Goal: a mean nearest-neighbour distance of 2.0078 Å, within 0.0400 Å, among 10 crystals that contain tin. The mean nearest-neighbour distance comes from rSCAN calculations in VASP 6.6.1, one candidate at a time. The candidates and their known mean atomic masses are:

\begin{tabular}{lrr}
\hline
candidate & structure & mean atomic mass (u) \\
\hline
Ba2TiSnO6 & P4mm & 54 \\
HgSnTeSe & Pmm2 & 131 \\
SiSn2Pb & R3m & 118 \\
ZrSnPb2O6 & Fm-3m & 72 \\
Sn5SeS4 & I4/mmm & 80 \\
Si3Ge2SnN8 & C2 & 33 \\
SnPb3Se4 & P4/mmm & 132 \\
ZrSnSe2S2 & P-4 & 72 \\
TiSnO4 & Pnc2 & 38 \\
GeSn & Imm2 & 96 \\
\hline
\end{tabular}

The choice is guided by earlier results for crystals that contain tin. In these, crystals with a higher mean atomic mass mostly also have a larger mean nearest-neighbour distance.

1. The first candidate is HgSnTeSe, and its mean nearest-neighbour distance comes out as 2.8380 Å.
2. Since the value is too high, a lower mean atomic mass is needed. ZrSnPb2O6 has 72 u and gives 2.2186 Å.
3. A straight line through the last two results puts the target at a mean atomic mass of about 52 u. Of those left, Ba2TiSnO6 comes nearest (54 u). It gives 2.1393 Å.
4. Above target. The next choice is TiSnO4, with a lower mean atomic mass of 38 u, giving 1.9182 Å.

Summary after four runs: the search found no crystal. With 2.0078 Å as the target, the search rule and the results in hand place the wanted mean atomic mass between 38 u and 54 u, and no remaining candidate has a value there. The closest result was 1.9182 Å, for TiSnO4.